Matching a set work function within a group of films with (11-20) faces that contain carbon

Task: find which of 11 films with (11-20) faces that contain carbon has a work function of 4.4 eV within 0.1 eV, calculating the work function with PBE in the unnamed plane-wave code for one candidate at a time. Known mean nearest-neighbour distances of the candidates, from earlier calculations:

```
candidate         crystal structure                    film  mean nearest-neighbour distance (Å)
TaNbCN(11-20)                   R3m                   6.3 Å                                2.093
Hf3NbC4(11-20)                 R-3m                   4.9 Å                                2.224
TiNb3C2N2(11-20)              P-6m2                   7.6 Å                                2.089
Ti4Al2CN(11-20)               P-3m1                   6.1 Å                                2.198
WSi3C4(11-20)                  P3m1                   4.7 Å                                1.838
Nb2WCN2(11-20)                 P3m1                   5.9 Å                                2.100
Ti2AlC(11-20)              P6_3/mmc                   6.1 Å                                2.208
TiTa2NbC4(11-20)                R3m                   4.7 Å                                2.153
HfTa3V2C6(11-20)                  –  9 Å, Hf at the surface                                2.126
TaSi2SnC2(11-20)               P3m1                   7.8 Å                                2.029
TiNbAlC(11-20)               P6_3mc                   7.7 Å                                2.256
```

Earlier results for films with (11-20) faces that contain carbon show that those with a larger mean nearest-neighbour distance mostly have a smaller work function. This guides the choice.

Ti2AlC(11-20) comes first and yields 3.3 eV. Below the target, so a smaller mean nearest-neighbour distance is needed: TaSi2SnC2(11-20), at 2.029 Å, gives 4.4 eV. The result meets 4.4 eV within the tolerance, and this crystal is the one looked for.